The exercise asked at which biaxial strain in the (001) plane the mean nearest-neighbour distance of BaSrZrSnO6 (F-43m) reached 2.2444 Å, within 0.0010 Å. Calculations with MACE-MPA-0 in MACE 0.3.16 were used to answer it. Only -0.8, 0, +0.8 and +1.6 % were open to calculation, so the answer had to be chosen from among these values.

The search started with a run at 0 %, which gave 2.2576 Å. The result so far was too high. Since stretching a crystal usually moves its atoms apart, the next run used -0.8 %, which gave 2.2444 Å. The value was within the tolerance of the target, which ended the search.